We search 12 crystals that contain ruthenium for one with a density of states near the Fermi level of 0.747 states/eV per atom, within 0.030 states/eV per atom, computing candidates one by one with PBE in Quantum ESPRESSO.

Below, each candidate is listed with its mean nearest-neighbour distance from earlier calculations.

```
candidate  structure  mean nearest-neighbour distance (Å)
Al3RuW          I4mm                               2.6185
Ta2NbRu3      P4/mmm                               2.7107
Al3CoNiRu       P4mm                               2.5173
PtRu4         I4/mmm                               2.6356
KRu2BiO6      P4/mmm                               2.1130
ScRu3C         Pm-3m                               2.2055
TaNbRu2       I4/mmm                               2.7567
NbRuPb2O6     P4/mmm                               2.1470
RuPbSO2       P4/mmm                               2.2425
CaRu2P2       I4/mmm                               2.5026
TaNb2Ru3      P4/mmm                               2.7240
VRuO4           Cmmm                               1.9217
```

For crystals that contain ruthenium, earlier results mostly pair a larger mean nearest-neighbour distance with a higher density of states near the Fermi level. Candidates are picked with this in mind.

1. First up is KRu2BiO6: 0.523 states/eV per atom.
2. Below target, so we choose a larger mean nearest-neighbour distance. RuPbSO2 (2.2425 Å) gives 0.705 states/eV per atom.
3. Too low. Moving to a larger mean nearest-neighbour distance, we try Al3CoNiRu (2.5173 Å) and get 0.411 states/eV per atom.
4. Contrary to the rule of thumb, Al3CoNiRu moved further from the target. Mean nearest-neighbour distance alone does not decide the outcome, and we carry on. Since the result falls short, the next pick has a larger mean nearest-neighbour distance: TaNbRu2 at 2.7567 Å, yielding 1.093 states/eV per atom.
5. The linear estimate from the last two results is a mean nearest-neighbour distance of about 2.6352 Å. PtRu4, with 2.6356 Å, is nearest among those left and gives 0.976 states/eV per atom.
6. With the result too high, we turn to Al3RuW, which has a smaller mean nearest-neighbour distance (2.6185 Å). Result: 0.756 states/eV per atom.

That matches the target of 0.747 states/eV per atom, and the search among crystals stops here.